Calculations with GLLB-SC, run in GPAW, are used to find the biaxial strain in its plane that brings the band gap of Mo2SeS3 (single layer) to 2.31 eV, allowing 0.02 eV either way. The crystal structures had already been relaxed with PBEsol before these calculations were made. Any answer has to come from a short list, since runs are available at 0, +0.5, +1 and +2 % and nowhere in between.

The first run, at 0 %, gives 2.38 eV. The search began at an extreme setting, and the result came out too high. That leaves settings on one side only. Trying +1 % next gives 2.23 eV. On a straight line through the last two points, the target falls at about +0.47 %. The closest setting we can use is +0.5 %, and it yields 2.30 eV. Close enough to the target of 2.31 eV, that result ends the search.